## Which of the crystals of space group Pm has the wanted maximum zone-centre phonon frequency without LO shift

Sought is a crystal among 12 crystals of space group Pm whose maximum zone-centre phonon frequency without LO shift lies within 20.00 cm⁻¹ of 374.20 cm⁻¹. Calculations use MACE-MPA-0 in MACE 0.3.16, one candidate after another.

Known bulk moduli of the candidates, from earlier calculations, are listed below.

| candidate | bulk modulus (GPa) |
|---|---|
| Ni6PtIrSi8 | 168 |
| Si5SnC6 | 191 |
| NiPtIr2Si4 | 185 |
| AlIn2As3 | 59 |
| MgHg3S4 | 49 |
| Ni3PdSi3Ge | 149 |
| Ni8Si7Ge | 161 |
| Ga5In3N8 | 127 |
| CoNi2IrGe4 | 139 |
| Zr3HfSi3Ge | 145 |
| FeCo2NiB4 | 264 |
| In6As5P | 55 |

To choose the next candidate, use the trend seen earlier for crystals of space group Pm: those with a higher bulk modulus mostly have a higher maximum zone-centre phonon frequency without LO shift.

Starting with FeCo2NiB4, the result is 670.63 cm⁻¹. Too high. Next is Ni8Si7Ge, chosen for its lower bulk modulus of 161 GPa, and it gives 363.47 cm⁻¹. Match found. The search is complete after two runs.